### Selection among sheets that contain oxygen by electron affinity

The question is which of 11 sheets that contain oxygen has an electron affinity of 1.9 eV, within 0.2 eV. The electron affinity is calculated for one candidate at a time with HSE06@PBE in GPAW. Before these calculations, the structures were relaxed with PBE.

Values of the band gap are available for every candidate from prior calculations. They are given in the table.

```
candidate  band gap (eV)
Bi2S2O             1.298
CaZnH4O4           4.684
PtO2               3.179
SrBi2O4            4.079
IO3                3.408
Hg2WO4             4.014
BrO3               2.579
TeO2               3.704
SnPbO2             3.308
Pb2SO              2.175
GeO                3.674
```

Among sheets that contain oxygen, a larger band gap has mostly gone with a smaller electron affinity in earlier results, and the choice is made accordingly.

The first candidate is BrO3, whose electron affinity comes out as 6.8 eV. Being above the target, the result points to a crystal with a larger band gap. For SrBi2O4, with 4.079 eV, the calculation gives 1.8 eV. This is the crystal that was looked for, and the search stops here.